Which pressure gives ZrSe2 (CdI2 type) the wanted lattice parameter a

To find the pressure at which the lattice parameter a of ZrSe2 (CdI2 type) is 3.707 Å, within 0.005 Å, I ran a series of calculations with PBE+D3(BJ) in VASP. I should add that I can only run the calculations at 0, 1.5, 3 and 4.5 GPa and at nothing in between.

At 0 GPa, the first calculation came out at 3.740 Å. The value so far was too high, and since pressure usually shortens the lattice parameters, the next setting had to lie on the side that corrects this. I chose 3 GPa, which gave 3.674 Å. From a linear estimate based on the last two runs, the target should lie near 1.5 GPa, so I went to the nearest available setting, 1.5 GPa, and got 3.708 Å. Since this lies within the tolerance, the search was complete after three runs.